This section determines the biaxial strain in the (110) plane at which the density of SrTaO3 (cubic perovskite) reaches 8.014 g/cm³, within 0.020 g/cm³, using r2SCAN calculations in the unnamed plane-wave code. Calculations are available only at the settings 0, +1.5, +3 and +4.5 %.

The first run, at +4.5 %, gives 7.649 g/cm³. Physical reasoning fixes the next step. The present value is too low, and stretching a crystal usually lowers its density, so the search continues with +1.5 %, giving 7.901 g/cm³. By a linear estimate through the last two points, the target lies at about +0.2 %. The next run therefore uses 0 % and gives 8.022 g/cm³. This satisfies the tolerance, which concludes the search.